At which strain along a shortest lattice vector under uniaxial stress would the mean nearest-neighbour distance of CoBr2 (single layer) come to 2.5221 Å, within 0.0006 Å? This was determined by PBEsol calculations in VASP. The workflow allowed runs at 0, +0.8, +1.6 and +2.4 % and at no other settings.

The search began at 0 %, which gave 2.5262 Å. A value that was too high came from the first run, which had used the setting at the end of the range. The search therefore continued with +0.8 % on the only side left, and this run gave 2.5221 Å. The result lay close enough to the target of 2.5221 Å, so the search stopped here.